Among 10 crystals of space group R3m that contain arsenic, one with an elastic constant C44 of 19 GPa, within 1 GPa, is to be found. Candidates are calculated one by one with MACE-MPA-0 in MACE 0.3.16. The table below lists the volume per atom for each candidate, taken from earlier calculations.

| candidate | volume per atom (Å³) |
|---|---|
| AlIn4As3P2 | 27.037 |
| MgSnAsP | 26.965 |
| Al4GaBiAs4 | 24.846 |
| Al3Ga5As4P4 | 22.154 |
| Al2In5As5P2 | 26.881 |
| In5As2P2N | 25.439 |
| GaIn4Sb3As2 | 32.283 |
| LiInAsCl | 26.718 |
| GaInSbAs | 30.179 |
| In7As6P | 29.247 |

We can be guided by a trend seen before in crystals of space group R3m that contain arsenic: those with a larger volume per atom mostly have a lower elastic constant C44.

1. Our first choice is Al4GaBiAs4, which gives 24 GPa.
2. Too high. We therefore choose Al2In5As5P2, whose volume per atom is larger (26.881 Å³), and find 21 GPa.
3. Drawing a straight line through the last two points, we expect the target near a volume per atom of 28.238 Å³. The closest remaining candidate is In7As6P, at 29.247 Å³, which yields 19 GPa.

The result fits the target of 19 GPa, so this is the crystal we wanted. In all, the search took three runs.